# Finding the biaxial strain in the (001) plane that gives ZnCd3Se3S (Pm) a set band gap

Task: find the biaxial strain in the (001) plane at which the band gap of ZnCd3Se3S (Pm) reaches 0.565 eV within 0.009 eV, using PW91 calculations in GPAW 26.7.0. The geometries come from an earlier relaxation with PBE. Runs can be made at 0, +0.8, +1.6 and +2.4 % only.

Start at 0 %, which gives 0.618 eV.

Since the first run, at an end setting, already gave a value that is too high, only one side is left. Next: +1.6 %, giving 0.503 eV.

Drawing a straight line through the last two results gives roughly +0.74 %. The closest setting, +0.8 %, yields 0.568 eV.

The target of 0.565 eV is met within the tolerance, and the search stops here.